**Screening of films with (110) faces for a given electron affinity**

Objective: an electron affinity of 1.065 eV ± 0.100 eV among 12 films with (110) faces. Method: PBE in VASP 6.6.1, one candidate per run. Starting point: band gap per candidate, from earlier calculations.

```
candidate      crystal structure                     film  band gap (eV)
TlI(110)               rock salt                   15.1 Å           2.45
CdTe(110)            zinc blende                    4.7 Å           1.95
TiO2(110)               I4_1/amd                    6.7 Å           2.18
Na2BrF(110)               P4/mmm                   11.2 Å           4.43
KNa2TlH4(110)                  –  10 Å, Tl at the surface           1.88
CaMgGe(110)         half-Heusler                    9.6 Å           0.66
Pb2SeS(110)                 P4mm                   18.4 Å           1.01
Zn3SO2(110)               Cmc2_1                   15.5 Å           1.55
LiBO2(110)                 I-42d                    6.0 Å           5.35
In3P2N(110)                    –   13 Å, N at the surface           0.15
LiCuO(110)                I4/mmm                   12.0 Å           1.60
SnTe(110)              rock salt                    4.5 Å           0.82
```

Guiding rule, from earlier results for films with (110) faces: the band gap and the electron affinity mostly move in opposite directions, so a larger band gap points to a smaller electron affinity.

First candidate: SnTe(110). Calculated electron affinity: 3.766 eV.

Too high. Moving to a larger band gap, Na2BrF(110) (4.43 eV) is calculated and yields 2.084 eV.

Since the result is above target, LiBO2(110) is chosen for its larger band gap of 5.35 eV. It gives 1.075 eV.

The value agrees with 1.065 eV within tolerance, which identifies this crystal as the one being searched for.